Locating the number of layers at which MoS2 (P6_3/mmc) attains a given electron affinity

The aim was to find the number of layers for which MoS2 (P6_3/mmc) has an electron affinity of 4.13 eV, to a tolerance of 0.01 eV. Calculations were carried out with PBE+D2 in Quantum ESPRESSO 7.5. Prior to these calculations, all structures were relaxed with PBE+D3(BJ). Runs are available at 1, 2, 3 and 5 layers and at no other settings.

The search started at 3 layers, where the value obtained was 4.30 eV. The result lies above the target. To establish the trend, a second point was calculated at 5 layers, giving 4.37 eV. The last step moved in the wrong direction, so the next calculation was made on the other side, at 2 layers. It gave 4.22 eV. As the shift was in the right sense but too small, the search continued to 1 layer, where the value was 4.13 eV. With this value inside the tolerance, the search was concluded.